PET-OMat-S calculations in UPET, done one candidate at a time, are used to find which of 15 crystals of three elements has a transverse speed of sound within 0.09 km/s of 2.43 km/s. The mean nearest-neighbour distance of each candidate is known from earlier calculations and is listed in the table below.

| candidate | structure | mean nearest-neighbour distance (Å) |
|---|---|---|
| Li2LaPb | Heusler | 3.088 |
| Si5Ge2Sn | Amm2 | 2.423 |
| NbVC2 | P-6 | 2.063 |
| Al2InBi3 | P3m1 | 2.819 |
| NiPtGe | Pmn2_1 | 2.394 |
| CoIrSi4 | P4/mmm | 2.355 |
| LiFeF4 | Cmmm | 1.959 |
| ZrHf3Mn8 | P3m1 | 2.570 |
| GaBN2 | R3m | 1.659 |
| YMnGa | P4/nmm | 2.710 |
| TaNbW2 | Cmm2 | 2.763 |
| Nb4CN3 | Pm-3m | 2.234 |
| ZrV2Co2 | I4/mmm | 2.440 |
| NaMgAs | P4/nmm | 2.799 |
| Al3AuRu2 | P4/mmm | 2.595 |

We can use a trend from earlier results for crystals of three elements: those with a larger mean nearest-neighbour distance mostly show a lower transverse speed of sound.

1. ZrHf3Mn8 is the first candidate. Its result is 1.95 km/s.
2. Because the last result is too low, the next choice is NiPtGe, a crystal with a smaller mean nearest-neighbour distance (2.394 Å). It gives 1.42 km/s.
3. With NiPtGe, the result moved the wrong way. The rule of thumb is only a rough guide, and the mean nearest-neighbour distance is not all that matters. We carry on. Since the result is below the target, the next candidate should have a smaller mean nearest-neighbour distance. We choose LiFeF4 (1.959 Å), which gives 2.44 km/s.

That is within the tolerance, so the search ends with this crystal.